At which strain along [010] under uniaxial stress does ScAlGaInO6 (Cm) have a band gap of 2.05 eV, within 0.01 eV? The calculations below, done with PBE in CP2K, answer this. We can only run the calculations at -1.5, 0, +1.5 and +3 %.

Run one, at 0 %: 2.14 eV. Since the result is too high and a single run shows no direction, I ran +3 % next. It gives 2.05 eV. That is close enough to 2.05 eV, so no further runs are needed.